Task for Zr3HfSe6S2 (Pm): tune the strain along [010] under uniaxial stress until the volume per atom hits 23.267 Å³, within 0.030 Å³. All runs use SevenNet-0+D3(BJ) in SevenNet 0.13.0. We can run the calculations only at -3, -1.5, 0, +1.5 and +3 %.

First run at 0 %: 23.596 Å³. So far the value is too high, and stretching a crystal usually gives it more volume. This points to -1.5 % as the next setting. It gives 23.444 Å³.

We fit a straight line to the last two runs, which hits the target near -3.2 %. The run at -3 %, closest to that, gives 23.285 Å³. That lies close enough to 23.267 Å³, and the search ends after three runs.